### Selecting from crystals with the fluorite structure on the basis of mean nearest-neighbour distance

The aim is to identify, from 16 crystals with the fluorite structure, a crystal whose mean nearest-neighbour distance equals 1.9151 Å with a tolerance of 0.0400 Å. Candidates are calculated one after another with PET-OMAD-S in UPET. Known values of the mean atomic mass for all candidates are summarised as follows.

```json
[
  {"candidate": "SiGe2", "mean atomic mass (u)": 57.8},
  {"candidate": "CoMo2", "mean atomic mass (u)": 83.6},
  {"candidate": "YH2", "mean atomic mass (u)": 30.3},
  {"candidate": "WSi2", "mean atomic mass (u)": 80.0},
  {"candidate": "GeO2", "mean atomic mass (u)": 34.9},
  {"candidate": "RhSn2", "mean atomic mass (u)": 113.4},
  {"candidate": "TiH2", "mean atomic mass (u)": 16.6},
  {"candidate": "SrBr2", "mean atomic mass (u)": 82.5},
  {"candidate": "BaCl2", "mean atomic mass (u)": 69.4},
  {"candidate": "GeSn2", "mean atomic mass (u)": 103.3},
  {"candidate": "BaF2", "mean atomic mass (u)": 58.4},
  {"candidate": "BaH2", "mean atomic mass (u)": 46.4},
  {"candidate": "SnF2", "mean atomic mass (u)": 52.2},
  {"candidate": "PtSn2", "mean atomic mass (u)": 144.2},
  {"candidate": "PtSi2", "mean atomic mass (u)": 83.8},
  {"candidate": "CaCl2", "mean atomic mass (u)": 37.0}
]
```

For crystals with the fluorite structure, earlier data suggest that the mean nearest-neighbour distance is mostly larger where the mean atomic mass is higher, which is used to direct the search.

The first candidate, BaF2, gives a mean nearest-neighbour distance of 2.6661 Å. With the value too high, a lower mean atomic mass is sought, and TiH2 (16.6 u) is selected. It returns 1.8942 Å. Agreement with 1.9151 Å is achieved within the tolerance, identifying this crystal as the one sought.